**Finding the strain along [0001] under uniaxial stress at which GaInAsP (P3m1) has the wanted volume per atom**

We want to find the strain along [0001] under uniaxial stress at which the volume per atom of GaInAsP (P3m1) comes to 24.945 Å³, to within 0.020 Å³, using PBE calculations in VASP 6.6.1. We can run the calculation at -3, -2, -1 and 0 %, but not at settings between these values.

At 0 %, the starting point, the result is 25.089 Å³.

Our current value was too high. Physics helps here: stretching a crystal usually gives it more volume. That fixes the side of the next setting, -1 %, and the run there gave 24.934 Å³.

This result is inside the tolerance, so the search is complete.